# Setting the density of MgZn2CdO4 (Cm) by variation of strain along [010] under uniaxial stress

For MgZn2CdO4 (Cm), the strain along [010] under uniaxial stress is sought at which the density equals 5.325 g/cm³ to within 0.004 g/cm³. The density is calculated with PBEsol using VASP. Only the settings -3, -1.5, 0, +1.5 and +3 % were available for the calculations.

A first calculation was made at +3 %. It gave 5.311 g/cm³. It is known that stretching a crystal usually lowers its density. As the present value is too low, the search moved to +1.5 %, which gave 5.325 g/cm³. The result agrees with the target of 5.325 g/cm³ within the tolerance, so no further runs are needed. The search took two runs.